This section describes how I searched 12 crystals that contain palladium for a mean nearest-neighbour distance of 2.2414 Å (within 0.0300 Å), computing the mean nearest-neighbour distance for each candidate in turn with CHGNet 0.3.0 in the chgnet package. For all candidates, the mean atomic mass is known beforehand. The values are listed below.

```
candidate    structure  mean atomic mass (u)
Pd4S5F3           Imm2                  53.6
CoPdF4            Cmmm                  40.2
PdO2          I4_1/amd                  46.1
NiPd             P-3m1                  82.6
MnPdTe2          P-3m1                 104.1
FePd3       Cu3Au type                  93.8
CdPd           WC type                 109.4
Fe5Co4Pd        P4/mmm                  62.1
Ca2PdO3           Immm                  39.1
ZnCo3Ni3Pd        P4mm                  65.6
Be5Pd            F-43m                  25.2
CuPd         CsCl type                  85.0
```

In earlier results for crystals that contain palladium, the ones whose mean atomic mass is higher mostly have a mean nearest-neighbour distance that is larger. This trend, which I apply only within crystals that contain palladium, guided the choice.

1. The first candidate is PdO2, whose mean nearest-neighbour distance comes out as 2.0096 Å.
2. The value is below the target. Moving to a higher mean atomic mass, I calculated ZnCo3Ni3Pd, whose mean atomic mass is 65.6 u, and found 2.4925 Å.
3. Drawing a straight line through the two most recent results gives a mean atomic mass of roughly 55.5 u. I therefore calculated Pd4S5F3 (53.6 u), the nearest candidate left, and obtained 2.2316 Å.

The search therefore ends here, with this crystal as the one sought.